This entry records a search among 14 crystals that contain gallium for one with an effective electron mass of 0.364 mₑ, to within 0.010 mₑ. Candidates are calculated one after another using PBE in VASP 6.6.1. From previous calculations, the following values of the band gap are known for the candidates.

| candidate | band gap (eV) |
|---|---|
| Al2Ga2SbAs2P (P2) | 0.411 |
| AlGa5As6 (C222) | 0.412 |
| Zn3AlGaO6 (Pm) | 1.232 |
| Sc2GaInO6 (R32) | 3.072 |
| GaInS3 (C2/m) | 0.600 |
| AlGaTeO6 (P-42_1m) | 1.257 |
| Ga4As3P (I-42m) | 0.496 |
| Al3Ga3As4P2 (Pmn2_1) | 1.311 |
| Sc4Al2GaN7 (I4mm) | 0.308 |
| Zn3AlGa2Tl3O12 (Cm) | 0.496 |
| GaIn5P6 (P31m) | 0.586 |
| Ga3AlN4 (Cmmm) | 0.727 |
| Al2GaSb3 (I-4m2) | 0.580 |
| Al5GaP6 (P3m1) | 1.556 |

Among crystals that contain gallium, a larger band gap has in earlier results mostly gone with a larger effective electron mass, and the selection is made accordingly. First, AlGaTeO6 was calculated, giving 0.275 mₑ. Too low. Following the rule of thumb, Al5GaP6 was chosen next for its larger band gap of 1.556 eV, and it gave 0.343 mₑ. The value lies below the target. The next calculation was for Sc2GaInO6, which has a larger band gap (3.072 eV), and the result was 0.384 mₑ. The search ends here without a match. On the results so far and the rule that guided the search, the wanted crystal should have a band gap between 1.556 eV and 3.072 eV, yet none of the untried candidates falls in that range. The closest result was that of Sc2GaInO6, at 0.384 mₑ.